To see where the volume per atom of Ta2NbN3 (Cm) comes to 10.68 Å³ within 0.02 Å³, I varied the biaxial strain in the (001) plane and calculated each case with PBE in VASP. The settings available to me are -2.4, -1.6, -0.8 and 0 %, and nothing in between.

Starting at 0 %, I got a value of 10.94 Å³.

The last result was too high, and since stretching a crystal usually gives it more volume, −1.6 % was the sensible next setting. That run gave 10.69 Å³.

That falls within the tolerance, so I did not need further runs. It took two runs in all.